The study seeks the pressure at which WMoSe2S2 (P3m1) has an effective electron mass of 1.222 mₑ, within 0.006 mₑ. We run GFN1-xTB in tblite 0.8.0 to find it. Runs are available at 0.5, 1, 1.5 and 2 GPa and at no other setting.

A first calculation at 1 GPa gives 1.176 mₑ. The result is too low. One point does not fix the direction, so we test 1.5 GPa, which yields 1.135 mₑ.

From the last two runs, a linear estimate puts the target at about 0.44 GPa. The run at 0.5 GPa, the nearest available setting, returns 1.225 mₑ. That meets the target of 1.222 mₑ within the tolerance, and the search stops after three runs.